The task is to find which of 13 films with (11-20) faces has a surface energy of 0.58 J/m², to within 0.03 J/m². Calculations with PBE in GPAW 26.7.0 give the surface energy of one candidate at a time. Earlier calculations supply the mean nearest-neighbour distance for all candidates, and the table below lists them.

```
candidate	crystal structure	film	mean nearest-neighbour distance (Å)
HgCdTe2(11-20)	P3m1	4.7 Å	2.77
CaCd2P2(11-20)	P-3m1	8.6 Å	2.67
Al3InP4(11-20)	P3m1	4.0 Å	2.34
CaCuP(11-20)	P6_3/mmc	8.1 Å	2.47
MgCdSe2(11-20)	P3m1	6.5 Å	2.57
B2SbAs(11-20)	P3m1	5.3 Å	2.09
NaYF4(11-20)	R-3m	3.9 Å	2.17
HfSiC2(11-20)	P3m1	8.3 Å	1.96
MnCrTe2(11-20)	R3m	4.4 Å	2.71
Li2Ag(11-20)	R3m	4.4 Å	2.66
Si3C(11-20)	R3m	5.1 Å	1.99
Ga3As2P(11-20)	P3m1	7.9 Å	2.43
Cs2PtC2(11-20)	P-3m1	8.6 Å	2.17
```

The choice follows a trend from earlier results for films with (11-20) faces: those with a larger mean nearest-neighbour distance mostly have a lower surface energy.

1. A calculation for HfSiC2(11-20), the first candidate, yields 1.45 J/m².
2. To bring the result down, the next candidate is MgCdSe2(11-20), whose mean nearest-neighbour distance of 2.57 Å is larger. It gives 0.34 J/m².
3. The linear estimate from the two latest results points to a mean nearest-neighbour distance near 2.44 Å. The closest remaining candidate is Ga3As2P(11-20), at 2.43 Å, which yields 0.59 J/m².

This meets the target of 0.58 J/m², so this crystal is the one sought.